We seek the share of S replaced by Se at which the ionisation energy of ZrS2 (single layer) reaches 5.683 eV within 0.050 eV, using calculations with PBEsol+SOC in GPAW 26.7.0. Before the calculations, each structure was relaxed with PBE. Runs exist for 0, 25, 50, 75 and 100 % and for no other setting.

The first run, at 0 %, gives 6.420 eV. The first run used an extreme setting and gave a value above the target, so only settings on one side remain. The next is 25 %, which gives 6.071 eV. A straight line through the last two runs reaches the target at about 53 %. The nearest available setting, 50 %, gives 5.817 eV. The step was in the right direction but too short. Going further, to 75 %, gives 5.665 eV. This meets the target within tolerance, which ends the search.